At which share of Cs replaced by K does the lattice parameter c of CsAgO (I4/mmm) reach 5.569 Å, within 0.060 Å? This is answered with PBEsol calculations in GPAW. Calculations can be carried out only at the following settings: 0, 25, 50, 75 and 100 %.

At 25 %, the first run gives 6.058 Å. This is too high, and one run does not show which way to go, so a second run is made at 50 %. It gives 5.919 Å. Since the last step was too small, the next run goes further, to 75 %, and gives 5.722 Å. From a linear estimate through the last two runs, the target lies near 94 %. The run at 100 %, the closest available, gives 5.437 Å. The search ends without a match. Settings 75 % and 100 % are neighbours, and their results bracket the target of 5.569 Å, yet both fall outside the tolerance. Of the two, 100 % comes closest at 5.437 Å. Linear interpolation places the target at about 88 %.